For Ca3Au8 (Im-3m), we ask which pressure gives a lattice parameter a of 9.6387 Å, with a tolerance of 0.0100 Å, and answer it with PBEsol runs in GPAW 26.7.0. Runs can be performed at 0, 1.5, 3, 4.5 and 6 GPa, but not at any intermediate setting.

A first run at 4.5 GPa gives 9.6913 Å. Because pressure usually shortens the lattice parameters, a value that is too high points toward 6 GPa. That run gives 9.6453 Å. This lies within the tolerance, which completes the search.